Target: a minimum direct gap of 3.22 eV for BaZrO3 (cubic perovskite), within 0.02 eV. Setting: biaxial strain in the (001) plane. Method: AM05 in Quantum ESPRESSO. Calculations are available only at 0, +1.5, +3 and +4.5 %.

Run one uses 0 % and gives 3.35 eV. The search began at an end of the available settings. That result exceeds the target. The next candidate is +1.5 %, on the only side left. It yields 3.23 eV. This value is close enough to 3.22 eV. The search is complete after two runs.